Calculations with LDA in SIESTA 5.4.2 are used to find which of 13 crystals of space group P6_3/mmc has a maximum zone-centre phonon frequency without LO shift of 406.75 cm⁻¹ to within 8.00 cm⁻¹, treating one candidate at a time. Earlier calculations provide the mean nearest-neighbour distance for every candidate. These values are given in the following table.

| candidate | mean nearest-neighbour distance (Å) |
|---|---|
| GaTe | 2.536 |
| HfSe2 | 2.664 |
| WSe2 | 2.534 |
| Na3Sb | 3.053 |
| Na3As | 2.889 |
| MoTe2 | 2.713 |
| HfTe2 | 2.863 |
| TaTe2 | 2.776 |
| ScInO3 | 2.061 |
| NaLiTe2 | 2.986 |
| NaLiSe2 | 2.683 |
| TaS2 | 2.445 |
| NaLiS2 | 2.458 |

The choice of the next candidate is guided by earlier results for crystals of space group P6_3/mmc, in which a larger mean nearest-neighbour distance is mostly accompanied by a lower maximum zone-centre phonon frequency without LO shift. Beginning with Na3As, the calculation yields a maximum zone-centre phonon frequency without LO shift of 223.64 cm⁻¹. To bring the result up, a candidate with a smaller mean nearest-neighbour distance is needed. The next calculation is for GaTe, with a mean nearest-neighbour distance of 2.536 Å, and gives 293.46 cm⁻¹. This is below the target, so a crystal with a smaller mean nearest-neighbour distance is taken next. The choice is TaS2, whose mean nearest-neighbour distance is 2.445 Å, and it gives 402.93 cm⁻¹. This lies within the tolerance, and the crystal is accordingly the one being looked for.